Finding the strain along [100] under uniaxial stress that gives Al3Ni2Pt (Fmm2) the transverse strain we want

We want the strain along [100] under uniaxial stress at which the transverse strain of Al3Ni2Pt (Fmm2) reaches 0.7 %, within 0.1 %, and we find it with PBEsol calculations in VASP 6.6.1. The settings we can actually compute are -2.4, -1.2, +1.2 and +2.4 %, and that is the full list.

Our first try is at +1.2 %, and it comes out at -0.3 %. Right now we are too low. Here the physics helps: a crystal that is stretched in one direction usually shrinks across it. That points us to -1.2 %, which gives 0.3 %.

The linear estimate from the last two runs puts the target at about -2.8 %. So we go to -2.4 %, the nearest setting we have, which gives 0.7 %. We now hit 0.7 % within the tolerance, which finishes the search after three runs.